Mg2ZnO3 (P-3m1), density. Want 4.61 g/cm³, within 0.02 g/cm³. Will scan biaxial strain in the (0001) plane. r2SCAN calculations in VASP 6.6.1. We can compute at -2.4, -1.2, 0, +1.2 and +2.4 % and at no other settings.

Initial setting 0 %. Got 4.76 g/cm³.

So far the value is too high. We know that stretching a crystal usually lowers its density. That points to +1.2 %, which gives 4.68 g/cm³.

By a straight line through the last two points, the target lies at about +2.2 %. The run at +2.4 %, the closest setting available, gives 4.60 g/cm³.

Close enough to 4.61 g/cm³. Search done after three runs.

All runs so far, in the order they were made:

| strain (%) | density (g/cm³) |
|---|---|
| 0 | 4.76 |
| 1.2 | 4.68 |
| 2.4 | 4.60 |